We determine the share of Ba replaced by Sr at which the mean nearest-neighbour distance of Ba2CaMoO6 (Fm-3m) reaches 2.1620 Å within 0.0020 Å, using r2SCAN calculations in GPAW 26.7.0. Calculations are available only at the following settings: 0, 25, 50, 75 and 100 %.

The first setting, 50 %, yields 2.1530 Å. This is below the target. A second run at 0 % establishes the direction and gives 2.1662 Å. A straight line through the last two runs reaches the target at about 16 %. The nearest available setting, 25 %, gives 2.1547 Å. No setting meets the tolerance. The target of 2.1620 Å lies between the results for 0 % and 25 %, which are neighbouring settings, but neither result is close enough. The closest is 0 %, at 2.1662 Å. Linear interpolation between the two places the target at about 9 %.